Search for a target formation energy among crystals of three elements

Calculations with r2SCAN in VASP 6.6.1, made for one candidate at a time, are used to identify which of 14 crystals of three elements has a formation energy of -2.364 eV/atom, within 0.100 eV/atom.

Listed below is the mean atomic mass of each candidate, known before the search.

\begin{tabular}{lrr}
\hline
candidate & structure & mean atomic mass (u) \\
\hline
ZrRuSi & P2\_1/m & 73.5 \\
TaNb3O8 & Pmmm & 49.0 \\
V4Ge5Sn & I-4 & 68.6 \\
Zr5Hf2N7 & C2/m & 65.1 \\
Cd5HgTe6 & Cm & 127.4 \\
CsZn4As3 & P4/mmm & 77.4 \\
LaScAl4 & Pmma & 48.6 \\
GaInPt & half-Heusler & 126.5 \\
TaNbN2 & Pmm2 & 75.5 \\
Ag3SBr & Fmm2 & 87.1 \\
In4NiPd & P4/mmm & 104.1 \\
AlGaO3 & Pnma & 28.9 \\
RbAlF4 & P4/mmm & 31.4 \\
RbGeI3 & R3m & 107.8 \\
\hline
\end{tabular}

Previous results show a trend within crystals of three elements: a higher mean atomic mass mostly goes with a higher formation energy. The search uses this to choose.

For the first candidate, RbAlF4, the formation energy comes out as -3.676 eV/atom. Because the last result is too low, V4Ge5Sn is chosen next for its higher mean atomic mass, 68.6 u. It yields 0.217 eV/atom. The last two results, on a straight line, point to a mean atomic mass near 43.9 u. Among the candidates not yet calculated, LaScAl4 (48.6 u) lies nearest and gives -0.502 eV/atom. The search ended without a match. Based on the results gathered and the rule that guided the search, the wanted crystal was expected to have a mean atomic mass between 31.4 u and 48.6 u, yet none of the untried candidates fell within that range. The closest result was that of RbAlF4, at -3.676 eV/atom.